### Identifying a crystal of specified change in volume per atom among arsenic-doped crystals

This search examines 12 arsenic-doped crystals for a change in volume per atom of 0.62 %, with a tolerance of 0.10 %. Each candidate is calculated individually with SevenNet-l3i5, using SevenNet 0.13.0.

For each candidate, the distance to the site's neighbours is available from earlier calculations. The values are as follows.

```
candidate   crystal structure                                                                defect  mean distance to neighbours (Å)
ZnS                  wurtzite                                            As-doped, cell of 36 atoms                           2.3778
SiC                  wurtzite                                            As-doped, cell of 48 atoms                           2.2636
BP                   wurtzite                                            As-doped, cell of 36 atoms                           2.0617
ZnCd2HgTe4               P3m1                                            As-doped, cell of 32 atoms                           2.5757
PtGe                     Pnma                                            As-doped, cell of 32 atoms                           2.6306
Al2CS                     R3m                                            As-doped, cell of 28 atoms                           2.4493
LaCO                     C2/m                                            As-doped, cell of 24 atoms                           1.7009
SiGe2                    P3m1  As-doped, +4.5% biaxial strain in the (0001) plane, cell of 24 atoms                           2.5719
NiPdGe                 P4/nmm                                            As-doped, cell of 24 atoms                           2.5374
CsMn2P2                I4/mmm                                            As-doped, cell of 25 atoms                           2.3915
BPO4                      I-4                                            As-doped, cell of 30 atoms                           1.7127
SnS                      Pnma                                            As-doped, cell of 32 atoms                           2.3414
```

Earlier results for arsenic-doped crystals show that those with a larger distance to the site's neighbours mostly have a smaller change in volume per atom. This guides the choice of candidates.

1. Starting with As-doped PtGe, one obtains a change in volume per atom of 0.18 %.
2. As the result falls short of the target, the next candidate should have a smaller distance to the site's neighbours. As-doped SiGe2, at 2.5719 Å, is chosen and yields 0.29 %.
3. A linear estimate from the two latest results gives a distance to the site's neighbours of approximately 2.3958 Å. Of the candidates not yet calculated, As-doped CsMn2P2 lies nearest at 2.3915 Å, and it yields 0.65 %.

It is thus the crystal that was sought, and the search ends here.